The aim of this search is to find the strain along [0001] under uniaxial stress at which the lattice thermal conductivity at 300 K of Al2GaP3 (P3m1) reaches 43.0 W/(m K), within 0.3 W/(m K). The question is answered with PBEsol calculations in VASP. Runs can be carried out only at 0, +1, +2 and +3 %, so the answer has to be found among these settings.

The initial run is made at 0 % and gives 44.9 W/(m K). The search began at one of the two extreme settings, and the value obtained there was too high. This leaves only the settings on a single side as options, and +1 % was run next. It gave 43.8 W/(m K). A linear estimate from the last two points puts the target at roughly +1.7 %. The next run is therefore made at +2 %, the nearest available setting, and gives 42.4 W/(m K). The target of 43.0 W/(m K) lies between the results for +1 % and +2 %, which are neighbouring settings, yet neither result falls within the tolerance. The closest is +2 %, with 42.4 W/(m K). A straight line between the two results reaches the target at about +1.6 %.